We're searching for the pressure that gives SiGe (Cm) a maximum zone-centre phonon frequency without LO shift of 411 cm⁻¹, plus or minus 1 cm⁻¹, by running MACE-MPA-0 in MACE at several settings. Runs exist for 0, 0.5, 1 and 1.5 GPa. Those are the only settings we can pick from.

We start at 0 GPa and get 401 cm⁻¹. So the opening run was at the edge of the range, and it gave too low a value. There is no room to go further out, which means every remaining candidate is on one side. We take 0.5 GPa next and get 406 cm⁻¹.

If we draw a straight line through the last two runs, it reaches the target at about 1.00 GPa. The nearest setting we can use is 1 GPa, and that gives 411 cm⁻¹. That meets the target of 411 cm⁻¹ within the tolerance. The search took three runs in total.